Screening crystals that contain oxygen to match a target effective electron mass

Which of 11 crystals that contain oxygen had an effective electron mass of 1.622 mₑ, within 0.060 mₑ? To find out, we calculated the effective electron mass of one candidate at a time, using LDA in SIESTA 5.4.2. As a first step, done beforehand, the crystal structures had been relaxed with r2SCAN. We began by looking up the band gap of each candidate, which earlier calculations had already provided. These values are collected here.

| candidate | structure | band gap (eV) |
|---|---|---|
| WMoO6 | P4cc | 0.68 |
| BaSrZr2O6 | Imm2 | 3.34 |
| Mg2PbS3O12 | P6_3/m | 4.15 |
| SrHf2Si6PbO18 | P312 | 3.96 |
| Mg2TiSiO6 | R3 | 3.38 |
| Ti2Bi2O7 | Fd-3m | 2.58 |
| InHO2 | Pmn2_1 | 1.84 |
| BaCaZrHfO6 | I-4 | 3.73 |
| K6Si2O7 | P2_1/c | 3.50 |
| Zr2SnPbO6 | Pmm2 | 1.48 |
| WSnO5 | C2 | 2.18 |

We used a trend seen in earlier results for crystals that contain oxygen: those with a larger band gap mostly had a larger effective electron mass. This guided which candidate we picked.

1. We started with Ti2Bi2O7. Its effective electron mass was 0.805 mₑ.
2. The result was below the target. We therefore picked Mg2PbS3O12, with a larger band gap of 4.15 eV, and got 1.642 mₑ.

Its result fell within the tolerance of the target, and we ended the search after two runs.